**Selecting from crystals with the spinel structure by minimum direct gap**

The search covers 8 crystals with the spinel structure. For each candidate, GPAW calculates the minimum direct gap with GLLB-SC. The target is 7.1 eV, with a tolerance of 0.2 eV. Structure relaxation was done in a separate step with PBEsol.

The search uses the known mean atomic mass of each candidate, given below.

| candidate | mean atomic mass (u) |
|---|---|
| Mg2TiO4 | 23 |
| ZnGa2O4 | 38 |
| MgAl2S4 | 30 |
| ZnAl2O4 | 26 |
| Mg2SiO4 | 20 |
| ZnIn2O4 | 51 |
| MgSc2S4 | 35 |
| Mg2GeO4 | 26 |

The choice of candidates is guided by earlier results for crystals with the spinel structure. In these, the minimum direct gap is mostly smaller when the mean atomic mass is higher.

The first calculation is for ZnAl2O4. The minimum direct gap is 6.7 eV.

The result lies below the target. The search moves to a lower mean atomic mass. The next candidate is Mg2TiO4, with 23 u. It yields 7.1 eV.

Its result matches the target of 7.1 eV within the tolerance. This crystal is the one sought.